Selecting a crystal by Young's modulus from crystals of space group P4/mmm that contain oxygen

This section looks among 9 crystals of space group P4/mmm that contain oxygen for one whose Young's modulus lies within 9 GPa of 125 GPa. Each candidate was calculated in turn with PBEsol in Quantum ESPRESSO. For each candidate, the mean nearest-neighbour distance was already available from earlier calculations. These values are as follows.

| candidate | mean nearest-neighbour distance (Å) |
|---|---|
| SrHfAl2O6 | 1.975 |
| Ca2SO | 2.639 |
| SrZrAl2O6 | 1.975 |
| Ba2TaAlO6 | 2.130 |
| Ba2ScTaO6 | 2.164 |
| LiNiO2 | 1.896 |
| Mg2ZrTiO6 | 2.101 |
| CaCuO2 | 2.052 |
| Rb2KAuO | 2.881 |

In earlier results for crystals of space group P4/mmm that contain oxygen, those with a larger mean nearest-neighbour distance mostly had a lower Young's modulus. I relied on this when choosing the next candidate.

1. A first calculation for SrZrAl2O6 gave 347 GPa.
2. With the result too high, a larger mean nearest-neighbour distance was called for, and Rb2KAuO (2.881 Å) came next, giving 28 GPa.
3. A straight line through the last two results put the target at a mean nearest-neighbour distance of about 2.606 Å. Of the remaining candidates, Ca2SO came nearest (2.639 Å) and gave 129 GPa.

That places the crystal within the tolerance, and the search among the candidates ended there.